Which of 9 crystals of space group Pmm2 that contain arsenic has a minimum optical phonon frequency of 51.0 cm⁻¹, within 2.0 cm⁻¹? To find out, the minimum optical phonon frequency was calculated for one candidate after another with PET-MAD-S 1.6 in UPET 0.3.1. The mean atomic mass was already available for all the candidates and is listed below.

```
candidate   mean atomic mass (u)
GaInSbAs                   95.31
Al4SbAsP2                  45.82
Ga4SbAsP2                  67.19
B4SbAsP2                   37.73
GaBSbAs                    69.30
Al2Ga4AsP5                 46.89
AlGa3SbAs3                 72.83
Al2In4AsP5                 61.92
AlInBiAs                  106.43
```

The choice of candidates was guided by earlier results for crystals of space group Pmm2 that contain arsenic, in which a higher mean atomic mass is mostly accompanied by a lower minimum optical phonon frequency.

For the first candidate, B4SbAsP2, the minimum optical phonon frequency is 134.8 cm⁻¹. Since the result is too high, I moved to AlInBiAs, whose mean atomic mass is higher at 106.43 u, and this gives 51.9 cm⁻¹. AlInBiAs meets the target with 51.9 cm⁻¹, so the search ended after two runs.